The task in this entry is to find the share of Zn replaced by Cd at which the lattice parameter b of Zn4SeS3 (Amm2) comes to 8.4253 Å, with a tolerance of 0.0300 Å. I use r2SCAN in the unnamed plane-wave code. I can only run calculations at the following settings: 0, 25, 50, 75 and 100 %.

The first run, at 25 %, gives 7.9285 Å.
Too low. To find the direction I need a second point, and at 50 % I obtain 8.0354 Å.
I keep going the same way, to 75 %, since the last step did not go far enough. It yields 8.2113 Å.
The direction was right but the step too short. At 100 %, further on, the result is 8.4057 Å.
This meets the target of 8.4253 Å within the tolerance, so no further run is needed.